### Finding the biaxial strain in the (001) plane that gives YIn2N3 (C2/c) its target mean nearest-neighbour distance

This memo tracks a search: for YIn2N3 (C2/c), what biaxial strain in the (001) plane brings the mean nearest-neighbour distance to 2.2730 Å within 0.0020 Å? Each run uses PBEsol in VASP. Keep in mind that the calculations can only be done at -4.5, -3, -1.5 and 0 %.

Our first run is at 0 %. It comes out at 2.3110 Å. So far the result is too high. We know that stretching a crystal usually moves its atoms apart, so that points to −3 % as the next setting. It gives 2.2849 Å. A linear estimate from the last two points puts the target near −4.4 %, so we run the closest setting, −4.5 %, and get 2.2720 Å. Close enough to the target of 2.2730 Å, so we are done after three runs.